## Determination of the shear strain between [001] and [110] at which Li2O (antifluorite) attains a target mean nearest-neighbour distance

We searched for the shear strain between [001] and [110] that brought the mean nearest-neighbour distance of Li2O (antifluorite) to 1.996 Å, within 0.001 Å, using rigid-ion Morse calculations performed with LAMMPS. The grid of settings comprised 0, +0.75, +1.5 and +2.25 % only.

At 0 %, the initial calculation yielded 2.002 Å. A value that was too high came from the first run, which used an extreme setting. The remaining settings all lay on one side, so +0.75 % was taken next, with a result of 1.999 Å.

According to a linear estimate based on the last two runs, the target lay at about +1.50 %. The next run was therefore made at +1.5 %, giving 1.996 Å. This was within the tolerance, and the search ended.